Which of 14 crystals of space group Fm-3m has a Debye temperature of 488 K, within 10 K? The Debye temperature is calculated for one candidate at a time, with PBEsol in the unnamed plane-wave code.

The candidates and their known mean atomic masses are listed below.

\begin{tabular}{lr}
\hline
candidate & mean atomic mass (u) \\
\hline
Ba2AlOsS6 & 68.42 \\
K2MgZnF6 & 28.19 \\
Ca2TaAlO6 & 38.41 \\
Ba2TiRuO6 & 51.96 \\
NiCu7 & 62.94 \\
Sr2HfGeO6 & 52.24 \\
AlPd7 & 96.49 \\
Zr6AlSnC2 & 71.71 \\
Cr6Cu2CN & 46.51 \\
K6MnCl8 & 38.21 \\
Ba2RuSnO6 & 59.04 \\
Ba2AlOsO6 & 58.79 \\
BaZr2PbO6 & 62.30 \\
Ba2AlOsSe6 & 96.57 \\
\hline
\end{tabular}

For crystals of space group Fm-3m, earlier results link the mean atomic mass and the Debye temperature. A higher mean atomic mass mostly means a lower Debye temperature. The choice of candidates follows this rule. Ba2TiRuO6 is the first candidate. It gives 558 K. Since the value is too high, we move to a higher mean atomic mass. The candidate is NiCu7 (62.94 u), which gives 395 K. By a linear estimate, the target needs a mean atomic mass of about 56.68 u. Among the remaining crystals, Ba2AlOsO6 is closest at 58.79 u. Its result is 503 K. The last two results, on a straight line, put the target near 59.37 u in mean atomic mass. The nearest remaining candidate, Ba2RuSnO6 (59.04 u), gives 492 K. This matches the target of 488 K. The search stops with this crystal.